At which biaxial strain in the (110) plane does the effective hole mass of K2HF (P4/mmm) reach 1.23 mₑ, to within 0.01 mₑ? Calculations with PBEsol in CP2K are used to find out. Calculations can be run only at the following settings: 0, +1, +2 and +3 %.

The search starts at 0 %. The result there is 1.17 mₑ.

With the first run already at an end of the range and its value too low, there was just one direction left to go. Moving that way to +2 % gave 1.23 mₑ.

This is within the tolerance of the target, and the search is complete.